Matching a given degree of spin polarisation near the Fermi level among crystals with the Heusler structure

The degree of spin polarisation near the Fermi level of 9 crystals with the Heusler structure is calculated one candidate at a time, with LDA in Quantum ESPRESSO 7.5, until one comes within 3.0 % of 29.1 %.

The volume per atom of each candidate, known from earlier calculations, is listed in the following table.

| candidate | volume per atom (Å³) |
|---|---|
| MnCrGe2 | 12.23 |
| AlCo2Ru | 11.65 |
| MnFe2Si | 10.22 |
| VMn2Al | 11.43 |
| Co2RuSi | 11.22 |
| VAlCo2 | 11.10 |
| FeCo2Si | 10.33 |
| MnFe2Ge | 10.74 |
| MnCo2Si | 10.43 |

Among crystals with the Heusler structure, earlier calculations indicate that those with a larger volume per atom generally have a lower degree of spin polarisation near the Fermi level, and the selection was made on this basis.

1. For the first candidate, MnFe2Ge, the degree of spin polarisation near the Fermi level comes out as 94.5 %.
2. The value exceeds the target. The next candidate therefore has a larger volume per atom: MnCrGe2, at 12.23 Å³, which gives 26.4 %.

This crystal is therefore the one sought.